### Finding the strain along [010] under uniaxial stress that gives FeCoNiPt (Pmm2) a chosen transverse strain

We look for the strain along [010] under uniaxial stress at which FeCoNiPt (Pmm2) has a transverse strain of 0.7 %, within 0.1 %, using PBEsol in VASP 6.6.1. The set of possible settings is limited to -1.6, -0.8, +0.8 and +1.6 %.

The search begins with a run at +0.8 %, which gives -0.3 %. The value so far is too low. Since a crystal that is stretched in one direction usually shrinks across it, the next run uses -0.8 %, which gives 0.3 %. A linear estimate from the last two runs puts the target near -1.87 %. We run at -1.6 %, the closest setting available, and get 0.7 %. The result lies within the tolerance, and the search is done after three runs.

All of the runs mentioned so far are collected below in the order they were made.

| strain (%) | transverse strain (%) |
|---|---|
| 0.8 | -0.3 |
| -0.8 | 0.3 |
| -1.6 | 0.7 |